### AlCl3 (C2/m): ionisation energy against number of layers

Problem: find the number of layers for which the ionisation energy of AlCl3 (C2/m) equals 7.81 eV within a tolerance of 0.01 eV. Calculations use PBE+rVV10L in VASP 6.6.1. Before the calculations, each structure was relaxed using r2SCAN+D3(BJ). Consider only 1, 2, 3 and 4 layers, since runs at any other setting are not possible here.

At 3 layers, the calculation yields 7.77 eV.

The value is below the target, and a single point gives no direction. We therefore try 1 layer, which gives 7.89 eV.

The results at 1 layer and 3 layers bracket the target. A run at 2 layers follows and gives 7.81 eV.

The tolerance is satisfied, and the search is complete.